The aim is to find the biaxial strain in the (001) plane at which Si2SnO6 (C2) has a volume per atom of 13.831 Å³, to within 0.030 Å³. Calculations use PBEsol in VASP. Runs are possible only at -2.25, -1.5, -0.75 and 0 %, so the answer is limited to these settings.

A first run at 0 % yields 14.151 Å³. The current result is too high, and stretching a crystal usually gives it more volume. The search accordingly continues with -1.5 % and obtains 13.812 Å³.

This is within the tolerance, so the search stops here. Between the calculated points, 13.831 Å³ itself would fall at roughly -1.416 %.